Tuning the density of Al2Ga2P3N (Pm) by share of P replaced by As

For Al2Ga2P3N (Pm), the share of P replaced by As is sought that gives a density of 3.86 g/cm³, with a tolerance of 0.05 g/cm³. All runs use PET-MAD-S 1.6 in UPET 0.3.1. The protocol allows calculations at 0, 33.3, 66.7 and 100 % and at no intermediate or further settings.

An initial run at 66.7 % returns 4.24 g/cm³. This is too high. As the direction is not yet known, a second run is made at 100 %, giving 4.57 g/cm³.

Drawing a straight line through the two latest results puts the target near 28 %, so the next run is at 33.3 %. It gives 3.87 g/cm³. This meets the target of 3.86 g/cm³ within the tolerance, and the search stops here.